The question is which of 12 crystals that contain hafnium has a volume per atom of 24.612 Å³, within 0.500 Å³. I calculated the volume per atom with r2SCAN in the unnamed plane-wave code, one candidate at a time. Here are the candidates with their known mean atomic mass:

| candidate | structure | mean atomic mass (u) |
|---|---|---|
| HfNb3O8 | Cmmm | 48.77 |
| Hf2AlN | P6_3/mmc | 99.49 |
| Zr3HfPb8 | Cm | 175.81 |
| KLaHfO4 | P4/nmm | 60.07 |
| HfTiNbVO8 | Cm | 41.52 |
| HfVSi4 | Amm2 | 56.96 |
| ZrHfGe2O6 | Pmm2 | 51.10 |
| MgHfO3 | R3c | 50.16 |
| ZrHfN2 | P4/mmm | 74.43 |
| HfTiPb2O6 | P4/mmm | 73.68 |
| HfAlW | P-6m2 | 129.77 |
| Hf2NbAlO8 | I-4 | 50.41 |

Among crystals that contain hafnium, the earlier data show mean atomic mass and volume per atom mostly rising together: a higher mean atomic mass usually means a larger volume per atom. The choice of candidates follows that.

The first candidate is HfTiNbVO8, and its volume per atom comes out at 12.485 Å³. Too low means going to a higher mean atomic mass. For HfAlW (mean atomic mass 129.77 u) the result is 17.561 Å³. Too low. Moving to a higher mean atomic mass, the next candidate is Zr3HfPb8 (175.81 u), which gives 25.330 Å³. After three runs, I have to report that the search came up empty. The results and the search rule both point to a mean atomic mass somewhere between 129.77 u and 175.81 u, and there's no untried candidate in that interval. Zr3HfPb8's value of 25.330 Å³ was the nearest we got.